The task was to find the biaxial strain in the (0001) plane that brought the maximum zone-centre phonon frequency without LO shift of Ga2S3 (R-3c) to 328 cm⁻¹, within 1 cm⁻¹. Each run was a PBE calculation done in VASP. We restricted ourselves to 0, +1.2, +2.4 and +3.6 %, because no calculations could be carried out at any other setting.

At 0 %, the first calculation gave 346 cm⁻¹.

We had started at one end of the range, and the result there was already too high. Because no setting lay further out on that side, the search could only continue in the other direction. The next run used +2.4 % and returned 328 cm⁻¹. That result fell within the tolerance of the target, and we ended the search after two runs.